Selection of a crystal from crystals that contain yttrium by its band gap

The question is which of 10 crystals that contain yttrium has a band gap of 3.3 eV, within 0.2 eV. The band gap is calculated for one candidate at a time with r2SCAN in GPAW.

The following table lists the previously calculated mean nearest-neighbour distance of each candidate.

| candidate | structure | mean nearest-neighbour distance (Å) |
|---|---|---|
| Sr2YSbO6 | Fm-3m | 2.178 |
| YSb | zinc blende | 2.998 |
| Y3AlC | Pm-3m | 2.644 |
| YN | P6_3/mmc | 2.317 |
| LuYTl6 | P4/mmm | 3.309 |
| Y2ScInN4 | I-4m2 | 2.321 |
| Cs2NaYF6 | Fm-3m | 2.393 |
| LaYN2 | P4/mmm | 2.558 |
| Y3InC | Pm-3m | 2.660 |
| Y3NbO7 | Cmmm | 2.087 |

Earlier results for crystals that contain yttrium indicate that those with a larger mean nearest-neighbour distance mostly have a smaller band gap, and the choice was guided by this. For LaYN2, taken as the first candidate, 0.0 eV is obtained. The value is too low. A candidate with a smaller mean nearest-neighbour distance, Y3NbO7 at 2.087 Å, was calculated next and yields 3.2 eV. This is therefore the crystal that was being looked for, with the target of 3.3 eV met within tolerance.